The aim here is to find the share of Ga replaced by In at which Al2Ga2AsP3 (Amm2) has a mean nearest-neighbour distance of 2.43 Å, to within 0.01 Å. The runs were done with PET-OMAD-S in UPET. Bear in mind that we can only look at 0, 25, 50, 75 and 100 %, since those are the settings for which runs can be done here.

The search begins at 50 %, which gives 2.40 Å.

That is too low, and one run alone does not show which way to move, so a second run was made at 100 %. It gives 2.43 Å. That is close enough to the target of 2.43 Å, and the search ends.